A value of the biaxial strain in the (010) plane is looked for at which the density of HfTa2Si6 (C222) lies within 0.01 g/cm³ of 8.51 g/cm³. The calculations are done in UPET with PET-OMat-S. Runs are restricted to a fixed set of settings, namely 0, +0.8, +1.6 and +2.4 %.

A value of 8.61 g/cm³ is found in the first run, which is made at 0 %. So far the result is too high. It is known that stretching a crystal usually lowers its density. Accordingly, +1.6 % is tried next, and 8.41 g/cm³ is obtained. If a straight line is drawn through the last two results, the target is reached at about +0.80 %. The run is made at the nearest available setting, +0.8 %, and gives 8.51 g/cm³. The difference from the target, 8.51 g/cm³, is now within the tolerance, so the search can be ended.